Screening crystals that contain gallium for a chosen value of the elastic constant C11

Using PET-OMat-S in UPET, we calculate the elastic constant C11 of 13 crystals that contain gallium one at a time until one comes to 299.1 GPa, within 10.0 GPa.

Earlier calculations give the following values of mean nearest-neighbour distance for the candidates.

| candidate | mean nearest-neighbour distance (Å) |
|---|---|
| GaIn6As6P (R3m) | 2.6238 |
| GaBP2 (P-4m2) | 2.1217 |
| Ga3In4P7 (R3m) | 2.4585 |
| GaTlTe2 (I4/mcm) | 2.8828 |
| Zr6GaSn (P-6m2) | 3.0794 |
| V2GaC (R3m) | 2.1925 |
| NbGaPt (half-Heusler) | 2.6319 |
| GaCuS2 (I-42d) | 2.3129 |
| Al2Ga3Sb2As3 (R3m) | 2.5286 |
| GaAuTe2 (P-3m1) | 2.9291 |
| AlGaRu4O8 (F-43m) | 1.9326 |
| AlGaInSb3 (P6_3mc) | 2.7278 |
| Ga4InSb4P (R3m) | 2.6474 |

In earlier results for crystals that contain gallium, candidates with a larger mean nearest-neighbour distance have mostly had a lower elastic constant C11, which points the search in a useful direction. The search begins with GaBP2, which gives 214.8 GPa. To bring the value up, we pick AlGaRu4O8, whose mean nearest-neighbour distance of 1.9326 Å is smaller. This yields 300.2 GPa. That matches 299.1 GPa within the tolerance, so this crystal is the one sought, found after two runs.